Task: find which of 15 crystals of space group P-4m2 has a mean nearest-neighbour distance of 2.91 Å, within 0.03 Å. The mean nearest-neighbour distance is calculated for one candidate at a time with PBEsol in VASP.

Candidates and their known mean atomic mass:

<table>
<tr><th>candidate</th><th>mean atomic mass (u)</th></tr>
<tr><td>La2MnCoPb2</td><td>134.35</td></tr>
<tr><td>Ti2CuAuSi4</td><td>58.57</td></tr>
<tr><td>AlGa3Sb4</td><td>90.40</td></tr>
<tr><td>NiAg4PdSn2</td><td>104.25</td></tr>
<tr><td>Ce4MnFe3Si4</td><td>74.61</td></tr>
<tr><td>KNa3Al2In2</td><td>48.96</td></tr>
<tr><td>Ga3AlN4</td><td>36.52</td></tr>
<tr><td>ScCuS2</td><td>43.16</td></tr>
<tr><td>CdPbTe2</td><td>143.70</td></tr>
<tr><td>Ga2BiAs</td><td>105.84</td></tr>
<tr><td>Zn4TeS3</td><td>60.66</td></tr>
<tr><td>ZnSnTe2</td><td>109.82</td></tr>
<tr><td>Mn2CuAgAs2</td><td>71.86</td></tr>
<tr><td>V3Fe3Co2</td><td>54.78</td></tr>
<tr><td>CaZnO2</td><td>34.36</td></tr>
</table>

The choice is guided by earlier results for crystals of space group P-4m2: a higher mean atomic mass there mostly comes with a larger mean nearest-neighbour distance. Starting with V3Fe3Co2, the result is 2.43 Å. Next, with a higher mean atomic mass: Ga2BiAs (105.84 u), giving 2.56 Å. Since the value is too low, the next candidate is CdPbTe2, whose mean atomic mass is higher (143.70 u). Result: 2.90 Å. The search stops here, since this crystal matches 2.91 Å.